We want to find the pressure at which Al4GeC2 (R3m) has a mean nearest-neighbour distance of 2.087 Å, within 0.003 Å. The runs are done with PBE in the unnamed plane-wave code. Keep in mind that calculations are available only at 0, 3, 6 and 9 GPa, so the answer has to be one of these settings.

A first run at 0 GPa gives 2.137 Å. So far the result is too high. Recall that pressure usually brings the atoms closer together. Following that, we try 6 GPa next and obtain 2.101 Å.

A straight line through the last two runs reaches the target at about 8.3 GPa. The nearest available setting is 9 GPa, which gives 2.086 Å. This meets the target of 2.087 Å within the tolerance, so no further runs are needed.